Which of 14 crystals of three elements has an effective hole mass of 0.273 mₑ, within 0.040 mₑ, is determined by calculating the effective hole mass for one candidate at a time with GLLB-SC in GPAW. Structural relaxation had been carried out separately, with PBEsol, prior to these calculations. Earlier calculations give the minimum direct gap of every candidate, as listed in the following table.

| candidate | structure | minimum direct gap (eV) |
|---|---|---|
| CaZn3S4 | P3m1 | 3.573 |
| Al3InN4 | P3m1 | 2.652 |
| CaMg2Sb2 | P-3m1 | 2.447 |
| Al2AsP | P3m1 | 3.333 |
| IClO | R-3 | 2.538 |
| Cd6SeS5 | Cm | 2.184 |
| Ga3AlN4 | I-42m | 3.816 |
| ZrPtGe | half-Heusler | 2.288 |
| Ca5As3H | P6_3/mcm | 1.488 |
| B2CS | R3m | 3.748 |
| K2GeAs2 | Ibam | 2.054 |
| Zn3P2O8 | P2_1/c | 6.528 |
| LiGaO2 | Pna2_1 | 6.059 |
| SrIF | P6_3/mmc | 6.398 |

For crystals of three elements, earlier results indicate that the effective hole mass is mostly larger where the minimum direct gap is larger. Candidates are chosen accordingly.

1. The first candidate is ZrPtGe, with a calculated effective hole mass of 0.367 mₑ.
2. As the last value lies above the target, K2GeAs2, with a smaller minimum direct gap of 2.054 eV, follows. It yields 1.246 mₑ.
3. The value obtained for K2GeAs2 moved in the wrong direction, so the minimum direct gap alone does not decide the outcome. Further candidates are calculated. With the result too high, Ca5As3H is calculated next, as its minimum direct gap of 1.488 eV is smaller. The value obtained is 0.262 mₑ.

The target of 0.273 mₑ is met, so this is the crystal that was looked for.